Pressure at which HgTe (zinc blende) attains the wanted lattice parameter a

Sought is the pressure at which HgTe (zinc blende) has a lattice parameter a of 6.4888 Å, within 0.0100 Å. Calculations with PBE+D3(BJ) in CP2K are used. Results can be obtained at 0, 2, 4, 6 and 8 GPa and at no intermediate or additional settings.

Starting at 8 GPa, the result is 6.2832 Å. It is known that pressure usually shortens the lattice parameters. With the current value too low, 4 GPa was therefore chosen next, and 6.4056 Å was obtained. From a straight line through the last two results, the target is expected at about 1.3 GPa. The run at 2 GPa, the nearest possible, gives 6.4832 Å. This is within the tolerance, and the search ends.

All runs described above are listed below in the order in which they were made.

```
pressure (GPa),a (Å)
8,6.2832
4,6.4056
2,6.4832
```